Finding a crystal with a wanted mean nearest-neighbour distance among crystals of three elements

Here we look for a crystal with a mean nearest-neighbour distance of 2.2587 Å, within 0.0300 Å, among 12 crystals of three elements. One candidate at a time is calculated with r2SCAN using VASP 6.6.1.

To guide the choice, the table below gives the known mean atomic mass for every candidate.

| candidate | structure | mean atomic mass (u) |
|---|---|---|
| Zr6CN3 | R3 | 60.1 |
| GaInSe2 | R3m | 85.6 |
| Nb2Co3Ru3 | P-4m2 | 83.2 |
| Cs4NCl | P-43m | 96.8 |
| NaFe4Sb12 | Im-3 | 100.4 |
| SrCd2Ge2 | I4/mmm | 91.5 |
| Al4As3P | P-43m | 45.5 |
| Zr3TiS8 | Pmm2 | 48.2 |
| CdSnS2 | P-4m2 | 73.8 |
| LiIn2Ge | F-43m | 77.3 |
| BaLiAs | P-6m2 | 73.1 |
| CaSn2O5 | C2/c | 44.7 |

For crystals of three elements, earlier results show a common pattern: when the mean atomic mass is higher, the mean nearest-neighbour distance is mostly larger as well. Let's use that to pick candidates.

To start, we calculate Nb2Co3Ru3 and obtain 2.6244 Å.

That is too high, so next is a crystal with a lower mean atomic mass: Zr6CN3, at 60.1 u. It gives 2.2744 Å.

Here we have found the crystal we wanted, after two runs.